Which of 12 crystals that contain beryllium has a transverse speed of sound of 2.650 km/s, within 0.060 km/s? Calculations with PBEsol in Quantum ESPRESSO 7.5 are run for one candidate at a time. Previous calculations have determined the mean nearest-neighbour distance of all candidates. The table gives these results.

```
candidate           mean nearest-neighbour distance (Å)
Zn2BeSe2S (Imm2)                                   2.29
BeSe (zinc blende)                                 2.22
Zn2BeSeS2 (P3m1)                                   2.23
ZnBeSe2 (P3m1)                                     2.28
ZnBe2Cu3 (P-3m1)                                   2.34
HfBe (CsCl type)                                   2.68
BeTe (zinc blende)                                 2.43
ZnBeSe2 (P-4m2)                                    2.29
BeMoO4 (F-43m)                                     1.64
Be4SeS3 (P-43m)                                    2.12
ZnBeTeSe (R3m)                                     2.32
Be4TeS3 (P-43m)                                    2.16
```

In crystals that contain beryllium, the transverse speed of sound and the mean nearest-neighbour distance have mostly varied in opposite directions in earlier results. The search relies on this tendency when choosing candidates.

Zn2BeSeS2 is calculated first. The result is 2.933 km/s. The target lies below this value. The next crystal should have a larger mean nearest-neighbour distance, and ZnBe2Cu3, at 2.34 Å, is chosen. Its result is 2.894 km/s. Since the result is too high, a candidate with a larger mean nearest-neighbour distance is chosen. BeTe has a mean nearest-neighbour distance of 2.43 Å and gives 2.834 km/s. The value exceeds the target, so the search moves to a larger mean nearest-neighbour distance. The next candidate, HfBe, has 2.68 Å. It yields 2.642 km/s. With this result the sought crystal is found. The search is complete.